Strain along [100] under uniaxial stress needed for a given mean nearest-neighbour distance in W3MoSi8 (C2/m)

For W3MoSi8 (C2/m), the aim is to locate the strain along [100] under uniaxial stress at which the mean nearest-neighbour distance equals 2.5764 Å within 0.0008 Å. The runs below were done with PBEsol in VASP 6.6.1. Calculations for this entry are available only at -2.25, -1.5, -0.75 and 0 %.

Starting at 0 %, the calculation gives 2.5928 Å. The value so far is too high, and since stretching a crystal usually moves its atoms apart, the next setting to try is -0.75 %, which gives 2.5875 Å. Taking a straight line through the previous two runs, the target falls at about -2.32 %, and the closest setting that can be used, -2.25 %, produces 2.5764 Å. The result lies within the allowed deviation from the target, so the search ends after three runs.

All runs from the steps above are collected in the table below, kept in the order in which they were done.

```
strain (%)  mean nearest-neighbour distance (Å)
0                                        2.5928
-0.75                                    2.5875
-2.25                                    2.5764
```